I searched for the biaxial strain in the (001) plane at which the mean nearest-neighbour distance of BaO2 (I4/mmm) is 1.8499 Å, give or take 0.0010 Å, using PBEsol in VASP. Keep in mind that the calculations can only be done at -2.4, -1.2, 0, +1.2 and +2.4 %.

At 0 %, the first result was 1.8644 Å. Too high, but with only one run I couldn't tell which way to move. A second run at -2.4 % gave 1.8799 Å. Going by a straight line through the last two points, about +2.2 % should hit the target. The nearest setting, +2.4 %, gave 1.8504 Å. This lands close enough to the target of 1.8499 Å, and the search ended after three runs.